Tuning the lattice parameter a of Ge3Sn (P3m1) by share of Ge replaced by Si

To find the share of Ge replaced by Si that brings the lattice parameter a of Ge3Sn (P3m1) to 4.177 Å (within 0.009 Å), a series of PET-OMat-S calculations was run in UPET. Runs are available only at 0, 33.3, 55.6, 88.9 and 100 %.

At 55.6 %, the starting point, the result is 4.141 Å. Since the value is too low and the direction is not yet known, a second run was made at 33.3 %. It gives 4.178 Å. The result meets the target (4.177 Å) within tolerance. Search complete. An exact value of 4.177 Å would correspond to roughly 33.9 %, interpolated between runs.